Setting the minimum direct gap of ScInB2O6 (R-3) by strain along [1-100] under uniaxial stress

The minimum direct gap of ScInB2O6 (R-3) depends on the strain along [1-100] under uniaxial stress. Target: 4.30 eV, tolerance 0.01 eV. Each run is a PBEsol calculation in VASP. Runs are possible at -2.4, -1.2, 0, +1.2 and +2.4 % only.

First run, at -1.2 %: 4.39 eV.

Above target. We try +1.2 % to learn which way to move. It gives 4.30 eV.

The result is close enough to 4.30 eV. The search ends here, after two runs.